Adjusting share of N replaced by P to reach a chosen density in GaN (wurtzite)

The density of GaN (wurtzite) should come to 5.5 g/cm³ (tolerance 0.1 g/cm³). The share of N replaced by P is varied, and each setting is calculated with MACE-MPA-0 in MACE 0.3.16. The available settings are 0, 16.7, 66.7, 83.3 and 100 %, and no others can be run.

Starting at 0 %, the calculation gives 6.0 g/cm³. First run used the outermost setting, and the value was too high. That leaves settings on one side only. Next: 66.7 %, which gives 4.6 g/cm³. Straight-line estimate: 24 %. The run at 16.7 %, nearest to it, yields 5.5 g/cm³. That is within the tolerance of the target, so the search stops here.